Target for TiC (rock salt): strain normal to the plane of -0.7 %, tolerance 0.1 %. The setting varied is biaxial strain in the (001) plane. Calculations use PBEsol in Quantum ESPRESSO. Runs are possible only at -1.6, -0.8, +0.8 and +1.6 %.

First run at -1.6 % gives 0.8 %. Current result: too high. Because a crystal that is stretched in a plane usually gets thinner across it, -0.8 % is the setting to try next. The run gives 0.4 %. Drawing a line through the last two results gives about +1.40 %. At +1.6 % the result is -0.7 %. This is within tolerance of the target, so the search ends.